**Finding the share of La replaced by Lu that gives La3YO6 (Pm) a chosen mean nearest-neighbour distance**

At which share of La replaced by Lu does the mean nearest-neighbour distance of La3YO6 (Pm) reach 2.229 Å, within 0.007 Å? Calculations with SevenNet-l3i5+D3(BJ) in SevenNet 0.13.0 answer this. Results can be obtained at 0, 33.3, 66.7 and 100 % only.

The search starts at 100 %. The result is 2.208 Å. The first run used a setting at one end of the range. Its value was too low. Only settings on one side remain. The next run uses 33.3 %. It gives 2.267 Å. A linear estimate from the last two runs puts the target at about 76 %. The closest setting on offer is 66.7 %. It gives 2.232 Å. This matches the target of 2.229 Å within the tolerance. The search stops here.